Finding the biaxial strain in the plane normal to [001] that sets the shortest interatomic distance of GaSb (zinc blende)

Target: a shortest interatomic distance of 2.636 Å for GaSb (zinc blende), within 0.003 Å. Setting: biaxial strain in the plane normal to [001]. Method: r2SCAN in the unnamed code. Calculations are available only at -3.1, -2.16, -0.38, -0.13, 0 and +2.49 %.

We start at 0 %. This gives 2.656 Å. The value so far is too high. Since stretching a crystal usually moves its atoms apart, the next run uses -0.13 %. It gives 2.655 Å. A linear estimate from the last two runs gives about -2.60 %. We run at -2.16 %, the closest setting, and obtain 2.634 Å. The target is reached within the tolerance. In total, three runs were made.